### On the strain along [0001] under uniaxial stress required for a given volume per atom of Hg3Te2Se (P3m1)

This section seeks the strain along [0001] under uniaxial stress that brings the volume per atom of Hg3Te2Se (P3m1) to 31.336 Å³ within 0.020 Å³, using a series of Stillinger-Weber calculations in LAMMPS. The set of settings at which calculations were possible is limited to -3.6, -2.4, -1.2 and 0 %.

The first calculation, at 0 %, gives 31.771 Å³.

Given that the present result is too high, and given that stretching a crystal usually gives it more volume, the appropriate next setting is -1.2 %. It gives 31.629 Å³.

A straight line through the preceding two runs meets the target at approximately -3.7 %. Since -3.6 % is the nearest setting available, the calculation is made there, giving 31.347 Å³.

The result is therefore within the tolerance, and the search concludes.